### How I found the biaxial strain in its plane for a chosen film height in SnS (single layer)

To find the biaxial strain in its plane that brings the film height of SnS (single layer) to 2.856 Å (within 0.008 Å), I ran a series of PBEsol calculations in GPAW. Keep in mind that I can only compute at -0.75, 0, +0.75 and +1.5 %.

My first run was at 0 %, which gives 2.840 Å. That is too low, and one run doesn't tell me which way to go, so I made a second run at −0.75 %. It gives 2.880 Å. I ended up bracketing 2.856 Å between −0.75 % and 0 %. These are adjacent settings and neither gets within the tolerance. Of the two, 0 % comes closest at 2.840 Å, and linear interpolation puts the target at about −0.30 %.